## Biaxial strain in the (001) plane as a control of the density in Ti4Co5Pt (P4/mmm)

At which biaxial strain in the (001) plane does the density of Ti4Co5Pt (P4/mmm) come to 8.458 g/cm³, within 0.020 g/cm³? We answer this with SevenNet-l3i5 calculations in SevenNet 0.13.0. Calculations are available only at 0, +1, +2 and +3 %.

A first run at 0 % returns 8.565 g/cm³.

It is known that stretching a crystal usually lowers its density. As the result was too high, the search moved to +2 % and obtained 8.408 g/cm³.

A straight line through the two most recent points meets the target near +1.4 %. The run at +1 %, the nearest possible setting, yields 8.491 g/cm³.

Between +1 % and +2 %, two adjacent settings, the result passes through 8.458 g/cm³ without either run falling within the tolerance. The search thus ends without a match. The nearest result, 8.491 g/cm³, belongs to +1 %, and interpolation places the target at about +1.4 %.